The task is to identify, from 9 crystals of space group Pm, a crystal whose shear modulus equals 52.88 GPa within 1.00 GPa. I proceed candidate by candidate, calculating the shear modulus with SevenNet-0 in SevenNet 0.13.0.

From earlier calculations, the formation energy of each candidate is already known. I list these values in the following table.

```
candidate,formation energy (eV/atom)
AlGa2As2P,-0.43
NiPt2IrSi4,-0.66
Zr3NiSi4,-0.71
NiPtIr2Ge4,-0.40
CoNi2IrSi4,-0.58
SiGeSn2,0.10
Zr3HfSi4,-0.91
Hf2TiTaSi4,-0.76
NiPdRu2Si4,-0.60
```

Earlier results for crystals of space group Pm show that those with a higher formation energy mostly have a lower shear modulus. I use this to guide the choice of the next candidate.

The first candidate is NiPt2IrSi4, with a shear modulus of 35.58 GPa. As the value is too low, I went on to Zr3HfSi4, whose formation energy of −0.91 eV/atom is lower. The calculation gives 58.83 GPa. A linear estimate from the last two results places the target near a formation energy of −0.85 eV/atom. The closest remaining candidate is Hf2TiTaSi4 (−0.76 eV/atom), which gives 61.75 GPa. Against the tendency I had assumed, Hf2TiTaSi4 moves the value away from the target. This shows that the formation energy does not determine everything. The search continues. Since the value exceeds the target, the next candidate should have a higher formation energy. I chose Zr3NiSi4 (−0.71 eV/atom) and obtained 53.23 GPa. This is the crystal I was looking for, so the search ends here, after four runs.